**Searching crystals that contain lithium for a crystal with a given Debye temperature**

One candidate at a time, SevenNet-l3i5 calculations in SevenNet give the Debye temperature of 10 crystals that contain lithium, until one reaches 374 K within 20 K. Earlier calculations provide the mean nearest-neighbour distance for the candidates as follows.

```
candidate              mean nearest-neighbour distance (Å)
KLiTa2O6 (Fm-3m)                                    2.1635
Li4TiS3O (Cmc2_1)                                   2.0937
Li2NbVO6 (R-3)                                      1.9319
Li8GeO6 (R-3)                                       1.9356
LiPtSi (half-Heusler)                               2.4806
Na7LiO8 (C2/m)                                      1.9788
Li2TaNbO6 (R3)                                      1.9505
Li3La2YO6 (C2/m)                                    1.9571
Li4AlGa3O8 (P1)                                     1.8744
LiBSe2 (P3m1)                                       2.1508
```

Among crystals that contain lithium, a larger mean nearest-neighbour distance mostly goes with a lower Debye temperature, according to earlier results. This guides the choice of candidates.

The first run, for Li2TaNbO6, yields a Debye temperature of 459 K.

With the value too high, Na7LiO8 follows, with a larger mean nearest-neighbour distance of 1.9788 Å. It yields 412 K.

To lower the result, the search moves to a larger mean nearest-neighbour distance, choosing LiBSe2 (2.1508 Å). Its result is 230 K.

The result lies below the target. Next is Li4TiS3O, whose mean nearest-neighbour distance of 2.0937 Å is smaller, and the calculation gives 361 K.

The result is close enough to the target, and the search stops at this crystal.